To find the pressure at which Co11Rh (Pmm2) attains a change in volume per atom of -10.070 %, within 0.300 %, we performed a series of PET-OMat-S calculations with UPET 0.3.1. Since runs are possible only at 5, 10, 15 and 20 GPa, the answer is restricted to these values.

Starting at 5 GPa, we obtain -5.758 %. With the first run at the edge of the range giving too high a value, the search could continue in one direction only, and the run at 10 GPa then gave -8.900 %. The last step moved the value in the right direction but not far enough, so we continued to 15 GPa, which gives -10.258 %. The result is thus within the tolerance, and the search concluded after three runs in total.